Target: a volume per atom of 27.409 Å³ for Ga2TeSe (P3m1), within 0.060 Å³. Setting varied: biaxial strain in the (0001) plane. Method: PBE+D3(BJ) in GPAW. The data set covers -1.6, -0.8, 0, +0.8 and +1.6 % and no other settings.

Run 1 is at 0 %. The result is 27.169 Å³. The current value is too low. The next setting is +0.8 %, because stretching a crystal usually gives it more volume. The result is 27.448 Å³. This is within the tolerance. The search ends here.